**Tuning the density of states near the Fermi level of Ti (fcc) through the thickness of a film with (111) faces**

For Ti (fcc), we look for the thickness of a film with (111) faces that brings the density of states near the Fermi level to 2.12 states/eV per atom, allowing a deviation of 0.02 states/eV per atom, and we do so by running PBE calculations in Quantum ESPRESSO. In answering this, we are restricted to the settings at which a run can be made, namely 4.7, 9.5, 14.2 and 19 Å.

The first run, at 19 Å, gives 1.82 states/eV per atom. A value that is too low at an end of the range tells us which way to go, since settings exist on one side only. The next step is 14.2 Å, and this run gives 1.88 states/eV per atom.

Going on in the same direction, to 9.5 Å, because the last step did not go far enough, we obtain 2.00 states/eV per atom. The last step went in the right direction but not far enough, so we move further on, to 4.7 Å. It gives 2.12 states/eV per atom. This meets the target of 2.12 states/eV per atom within the tolerance, which brings the search to an end.